# Adjustment of share of Zn replaced by Mg to meet a density specification for ZnS (zinc blende)

Question: at which share of Zn replaced by Mg does the density of ZnS (zinc blende) reach 2.947 g/cm³, within 0.100 g/cm³? Calculations with PBE in VASP 6.6.1 are used to answer it. Runs are available only at 0, 25, 50, 75 and 100 %.

Starting at 100 % yields 2.030 g/cm³. The first run used the setting at one end of the range, and its value came out too low. Only settings on one side remain, so 50 % is next. It gives 2.957 g/cm³. This lies within tolerance of the target of 2.947 g/cm³, and the search ends after two runs.